At what thickness of a film with (11-20) faces is the minimum direct gap of AlBN2 (P3m1) equal to 2.895 eV, within 0.030 eV? r2SCAN+rVV10 calculations in VASP 6.6.1 give the answer. The crystal structures were relaxed beforehand with PBEsol. Runs are possible only at the following settings: 4.3, 5.7, 7.1 and 8.6 Å.

A run at 5.7 Å yields 2.745 eV. That is too low, and one run does not show which way to go. A second run at 4.3 Å gives 2.418 eV. That step made things worse. At 7.1 Å, on the opposite side, the result is 2.875 eV. This is within the tolerance of the target, so the search ends.